For ScAuO2 (P6_3/mmc), the biaxial strain in the (0001) plane is sought at which the band gap equals 1.614 eV within a tolerance of 0.020 eV. The calculations use LDA in ABINIT. The structures used here are those obtained earlier by relaxation with PBEsol. At settings other than -1.5, 0, +1.5 and +3 %, no runs could be done.

At 0 %, the first calculation yields 1.835 eV. Being too high, the result calls for a change of setting whose direction is not yet known. The run at -1.5 % gives 1.617 eV. This lies within the tolerance, and the search ends after two runs.